Which of 15 indium-doped crystals has a change in volume per atom of 2.761 %, within 0.100 %? To answer this, we calculated the change in volume per atom of the candidates one at a time, with PBEsol in VASP.

The distance to the site's neighbours of each candidate is known from earlier calculations and is listed in the table below.

| candidate | crystal structure | defect | mean distance to neighbours (Å) |
|---|---|---|---|
| NbSiAs | P4/nmm | In-doped, cell of 24 atoms | 2.6536 |
| MgGePb2N4 | I-4 | In-doped, cell of 32 atoms | 2.1567 |
| V2Pb3O8 | C2 | In-doped, cell of 26 atoms | 2.5643 |
| CaAl2Si2 | P-3m1 | In-doped, cell of 30 atoms | 2.6927 |
| TaSiC2 | P6_3mc | In-doped, cell of 32 atoms | 2.1720 |
| MgCuO2 | P2_1/m | In-doped, cell of 32 atoms | 2.1306 |
| MgScB4 | Pmmm | In-doped, cell of 24 atoms | 2.5497 |
| GeSn3O8 | P2/m | In-doped, cell of 24 atoms | 2.1305 |
| TiGeO4 | Cmmm | In-doped, cell of 24 atoms | 2.1130 |
| Mg2SiGeN4 | Pc | In-doped, cell of 32 atoms | 2.1011 |
| LaNbSi2O8 | I-4m2 | In-doped, cell of 36 atoms | 1.9829 |
| BaSrTiSnO6 | I-4 | In-doped, cell of 40 atoms | 2.1114 |
| Cd4TeSe3 | P3m1 | In-doped, cell of 32 atoms | 2.7738 |
| BaAl4 | I4/mmm | In-doped, −1.5% biaxial strain in the (001) plane, cell of 25 atoms | 2.7728 |
| Mg2Si | antifluorite | In-doped, cell of 24 atoms | 2.7593 |

Earlier results for indium-doped crystals show that those with a larger distance to the site's neighbours mostly have a smaller change in volume per atom, and this was used to guide the choice of candidates.

1. Our starting point was In-doped V2Pb3O8, for which the calculation gave -2.360 %.
2. With the value below the target, we moved to In-doped Mg2SiGeN4, whose distance to the site's neighbours of 2.1011 Å is smaller, and found 2.759 %.

The search therefore stopped with this crystal as the one being looked for.